The biaxial strain in the (0001) plane at which Ti2TaW3 (P3m1) attains a prescribed volume per atom

The aim is to find the biaxial strain in the (0001) plane at which the volume per atom of Ti2TaW3 (P3m1) reaches 16.134 Å³ within 0.020 Å³. Each run uses PBEsol in GPAW. Only the settings -0.8, 0, +0.8 and +1.6 % are available for calculation.

Run 1 is at 0 % and gives 15.995 Å³. The last result was too low. The relevant physical fact is that stretching a crystal usually gives it more volume. Accordingly, +1.6 % was chosen next. This run gave 16.269 Å³. The last two runs, joined by a straight line, point to about +0.81 %. The closest available setting, +0.8 %, gives 16.129 Å³. This result matches the target of 16.134 Å³ within the tolerance. The search ends here, after three runs.

The following table gives every run described above, in the order of execution.

```
strain (%)  volume per atom (Å³)
0                         15.995
1.6                       16.269
0.8                       16.129
```